# Selecting a crystal by change in volume per atom among point defects in crystals that contain germanium

We seek, among 9 point defects in crystals that contain germanium, one whose change in volume per atom is -1.668 % within 0.300 %, calculating the change in volume per atom of one candidate at a time with r2SCAN+D3(BJ) in GPAW 26.7.0.

The distance to the site's neighbours of each candidate is known from earlier calculations:

```
candidate,crystal structure,defect,mean distance to neighbours (Å)
GeSnSe3S,P3m1,"P-doped, cell of 24 atoms",2.433
Ge,diamond,6.25% Li,2.741
Si4GeC3,P-43m,25% Ga,2.151
SiGeSn2,P3m1,25% In,2.754
Si2Ge3SnN8,Imm2,"Bi-doped, cell of 28 atoms",2.229
GeSnS4,P3m1,25% Cl,2.671
GeO2,P4_2/mnm,"25% F, −1.6% biaxial strain in the (001) plane",2.045
Si4GeC5,I-4m2,"Al-doped, cell of 50 atoms",1.976
GeSeS,P3m1,"Ta-doped, cell of 27 atoms",2.519
```

Among point defects in crystals that contain germanium, a larger distance to the site's neighbours has mostly gone with a smaller change in volume per atom in earlier results. The choice of candidate follows this trend.

1. First candidate: GeO2 with 25% F, with a change in volume per atom of 10.086 %.
2. Too high, so a crystal with a larger distance to the site's neighbours is next: SiGeSn2 with 25% In, with distance to the site's neighbours 2.754 Å. It gives -1.552 %.

This meets the target of -1.668 %, so the search ends with this crystal.